Which of 15 crystals that contain tungsten has a formation energy of -0.6349 eV/atom, within 0.0300 eV/atom? Candidates are calculated one by one with MACE-MPA-0 in MACE. For each candidate, earlier calculations have already given the volume per atom:

| candidate | structure | volume per atom (Å³) |
|---|---|---|
| Ta3WC4 | C2/m | 11.03 |
| VWN2 | Imm2 | 9.39 |
| W2C | P-31m | 12.74 |
| ReW2 | Fmmm | 15.74 |
| WMoAs2P2 | Cm | 15.88 |
| W6Mo | C2/m | 15.97 |
| Ti2TaAlW4 | P4/mmm | 16.05 |
| NbAlW3N5 | P3m1 | 9.91 |
| TiWSi2Ge2 | P4mm | 14.62 |
| Ta2ReW3 | Cmm2 | 16.58 |
| ReWP4 | Cm | 14.31 |
| ZrWSi | P-62m | 16.74 |
| Ti4W3MoC4N4 | P3m1 | 10.12 |
| TiAl2W | Cmmm | 15.64 |
| WMoN | Imma | 12.22 |

For crystals that contain tungsten, a larger volume per atom has mostly come with a higher formation energy in earlier results, and the choice uses this.

Starting with Ta3WC4 gives -0.4445 eV/atom.

The last result is above the target, so the search moves to a smaller volume per atom. VWN2, with 9.39 Å³, gives -0.6226 eV/atom.

That matches -0.6349 eV/atom within the tolerance, so this is the crystal.